The goal is to find, among 9 crystals of two elements, one with a density of 2.81 g/cm³ ± 0.10 g/cm³. Each candidate is calculated with r2SCAN0 in VASP.

The mean atomic mass is available for each candidate beforehand:

```
candidate	mean atomic mass (u)
CaO (P6_3/mmc)	28.0
AgI (zinc blende)	117.4
K2S (antifluorite)	36.8
BaTe (rock salt)	132.5
CaSe (rock salt)	59.5
AgBr (rock salt)	93.9
NaI (CsCl type)	74.9
ZrS2 (CdI2 type)	51.8
GaN (zinc blende)	41.9
```

Previous results for crystals of two elements show mean atomic mass and density rising together in most cases, with a higher mean atomic mass usually paired with a higher density. This guides the selection.

For ZrS2, the first candidate, the calculated density is 3.77 g/cm³.

The result is above the target. We move to a lower mean atomic mass and try CaO (28.0 u), which gives 2.85 g/cm³.

This crystal meets the target of 2.81 g/cm³ within tolerance, so the search stops.